## Screening crystals with the wurtzite structure for a given lattice parameter c

The task is to find, among 10 crystals with the wurtzite structure, a crystal with a lattice parameter c of 5.618 Å, within 0.100 Å. We calculate the lattice parameter c for one candidate after another, with AM05 in ABINIT 10.8.3.

We already know the mean atomic mass of each crystal, and the table gives these values.

| candidate | mean atomic mass (u) |
|---|---|
| MgTe | 76 |
| BeSe | 44 |
| SiSn | 73 |
| ZnTe | 96 |
| BeO | 13 |
| InN | 64 |
| BeTe | 68 |
| BeS | 21 |
| CdS | 72 |
| BN | 12 |

The choice is guided by what earlier results show for crystals with the wurtzite structure. Within this group, a higher mean atomic mass mostly comes with a larger lattice parameter c.

1. We begin with BeO, which gives 4.373 Å.
2. Since the value is too low, the next candidate should have a higher mean atomic mass. We take BeSe, with 44 u, which gives 5.970 Å.
3. Since the value is too high, the next candidate should have a lower mean atomic mass. We take BeS, with 21 u, which gives 5.628 Å.

The result lies within the tolerance, which makes this the crystal sought. No further candidates need to be checked.